To identify which of 15 crystals that contain aluminium has a mean nearest-neighbour distance of 2.6360 Å, within 0.0300 Å, candidates are calculated singly with MACE-MPA-0+D3(BJ) in MACE. The candidates and their known mean atomic mass are as follows.

```
candidate	mean atomic mass (u)
AlGaCu2O4 (P2/m)	35.97
AlGa3P4 (P-43m)	45.01
Al2GaBP4 (Pm)	32.30
SrTiAl2O6 (R32)	28.54
Al2InP3 (P3m1)	43.62
AlGa2Sb3 (P3m1)	88.62
AlIn2N3 (P3m1)	49.77
AlIn3Bi4 (P3m1)	150.92
GaAlAs2 (P3m1)	61.64
Sc3Al2Ga2InO12 (R3)	31.75
YAlO3 (Pnma)	32.78
Al3Ga3Sb2As3P (P31m)	65.78
LuAl2GaO6 (Cm)	39.47
Al3InN4 (Pmmm)	31.47
Al2GaSbAs2 (Imm2)	65.88
```

In earlier results for crystals that contain aluminium, the mean nearest-neighbour distance is mostly larger when the mean atomic mass is higher. This relation is used to select the next candidate. For AlIn2N3, the first candidate, the mean nearest-neighbour distance comes out as 2.0203 Å. This is below the target, so the next candidate has a higher mean atomic mass: AlGa2Sb3, with a mean atomic mass of 88.62 u. It gives 2.6514 Å. The search ends here, since this crystal meets the target within the tolerance.